## A search among crystals that contain aluminium for a target effective hole mass

The question considered here is which of 13 crystals that contain aluminium reaches an effective hole mass of 0.45 mₑ to within 0.05 mₑ. Calculations in VASP with PBE address it, candidate by candidate.

Earlier calculations provide the band gap for every candidate. These values are collected below.

| candidate | structure | band gap (eV) |
|---|---|---|
| YAl2N3 | Immm | 1.4 |
| LuZnAlC2 | P-4m2 | 0.6 |
| ZnAlGaSe4 | I-4 | 1.8 |
| Zn2Al2CdO6 | R3m | 0.7 |
| YAl3N4 | C2/m | 1.8 |
| Al5Sb3As2 | R3m | 0.5 |
| Sc3Al2InN6 | P3m1 | 1.7 |
| AlInSbP | Cm | 0.4 |
| Al2In4As3P3 | Cm | 0.4 |
| AlGa2As3 | R3 | 0.5 |
| Al6AsP5 | Pmm2 | 1.4 |
| Al3GaB2P6 | Cm | 0.7 |
| LiAlF4 | R-3m | 6.4 |

The choice of candidates draws on earlier results for crystals that contain aluminium, which indicate that a larger band gap mostly goes together with a larger effective hole mass. The search begins with YAl3N4, for which the calculation gives 0.53 mₑ. To lower the result, a candidate with a smaller band gap is selected, namely Sc3Al2InN6 (1.7 eV). It yields 0.64 mₑ. With Sc3Al2InN6, the result diverged from the target in spite of the rule of thumb, which suggests that more than the band gap is involved. To lower the result, a candidate with a smaller band gap is selected, namely YAl2N3 (1.4 eV). It yields 0.40 mₑ. With this result, the crystal sought has been found, the target of 0.45 mₑ having been met after three runs.